### A set effective electron mass sought among crystals that contain oxygen

Aim of this series: pick out, from 10 crystals that contain oxygen, a crystal with an effective electron mass of 0.40 mₑ within 0.02 mₑ, calculating one candidate at a time with MS2 in GPAW. Before these runs, the structures had been relaxed using PBEsol.

Known from previous calculations, the band gap of the candidates was as follows.

\begin{tabular}{lrr}
\hline
candidate & structure & band gap (eV) \\
\hline
CaZn3O4 & P-43m & 1.51 \\
ZnTeO4 & F-43m & 2.08 \\
NaRhO2 & R-3m & 1.96 \\
MgSnO3 & R-3 & 3.10 \\
MgZn3O4 & P-43m & 1.35 \\
ZrHfSiO6 & P1 & 4.99 \\
KLaTi2O6 & Fm-3m & 2.20 \\
ZrGeO4 & P4/nbm & 4.01 \\
CdSnO3 & R-3 & 1.35 \\
HfSiGeSnO8 & I-4m2 & 2.72 \\
\hline
\end{tabular}

Previous results for crystals that contain oxygen had shown that the effective electron mass was mostly larger where the band gap was larger. This was used to pick candidates.

The search began with CdSnO3. Result: 0.18 mₑ.

Since the value was too low, the next candidate needed a larger band gap. ZnTeO4, at 2.08 eV, was run and gave 0.28 mₑ.

A straight line through the last two results put the target at a band gap of about 2.96 eV. Of those left, MgSnO3 came nearest (3.10 eV) and gave 0.29 mₑ.

Too low, so a crystal with a larger band gap was taken next: ZrGeO4 (band gap 4.01 eV). It gave 1.03 mₑ.

Stopped the search after four runs. The results and the search rule placed the band gap of the wanted crystal between 3.10 eV and 4.01 eV. No remaining candidate had a band gap in that range. The closest was MgSnO3, with 0.29 mₑ.